Tuning the density of Ge4SnTe2Se3 (I4mm) by biaxial strain in the (110) plane

Find the biaxial strain in the (110) plane at which Ge4SnTe2Se3 (I4mm) has a density of 5.919 g/cm³, within 0.020 g/cm³. The runs use PBEsol in VASP. We may compute the crystal at -2, -1, 0, +1 and +2 % and at no other setting.

A first run at 0 % yields 6.041 g/cm³. With the value too high and given that stretching a crystal usually lowers its density, the search moves to +1 %. Result: 5.926 g/cm³. Close enough to 5.919 g/cm³, within the tolerance. Done.